ZnO (zinc blende): adjusting biaxial strain in the (111) plane to obtain a required in-plane stress

For ZnO (zinc blende), the question is which biaxial strain in the (111) plane yields an in-plane stress of 4.7 GPa, within 0.5 GPa. The answer is sought through Tersoff calculations performed with LAMMPS. The runs were restricted to -2, -1, +1 and +2 %, and no other settings can be evaluated.

Starting at -1 %, the value obtained is -2.3 GPa.

At this stage the result is too low. It is known that more stretching needs more tensile stress. The search therefore moves to +2 %, where the value is 4.4 GPa. The target is thereby reached within the tolerance, which ends the search after a total of two runs.